# Selecting from crystals of space group R3m for a required band gap

The question here is which of 11 crystals of space group R3m has a band gap of 4.1 eV, within 0.1 eV. We calculate the band gap for one candidate at a time, using HSE06@PBE in GPAW. All structures used here were first relaxed with PBEsol.

For every candidate we already know the mean atomic mass, as listed below.

```
candidate  mean atomic mass (u)
Zn2TeSe                      84
Al3InAsP3                    45
KInPI                        78
K2SeI3Br3                    86
AlBN2                        16
NbAg3Te3S                   104
Cd2SeS                       84
SiC3                         16
CsLiTa2O6                    60
InBN2                        38
GaBN2                        27
```

In crystals of space group R3m, as earlier results show, the band gap mostly decreases as the mean atomic mass becomes higher. This served as our guide in the search. For Zn2TeSe, the first candidate, the calculated band gap is 1.4 eV. The result is below the target. We therefore pick AlBN2, whose mean atomic mass is lower at 16 u, and obtain 4.5 eV. A straight-line estimate through the latest two results gives a mean atomic mass of about 25 u. Of the candidates not yet calculated, GaBN2 lies nearest, at 27 u, and yields 4.1 eV. That matches the target of 4.1 eV, and the search stops after three runs.